At which biaxial strain in the (001) plane does the mean nearest-neighbour distance of CoNiPd2Si4 (Pm) reach 2.3192 Å, within 0.0008 Å? Calculations with r2SCAN in VASP 6.6.1 answer this. We can run at -3, -2, -1 and 0 % and at no other setting.

The first run, at 0 %, gives 2.3222 Å.

-1 % is run next, because the value is too high and stretching a crystal usually moves its atoms apart. It gives 2.3189 Å.

The target, 2.3192 Å, is met within tolerance, and the search ends.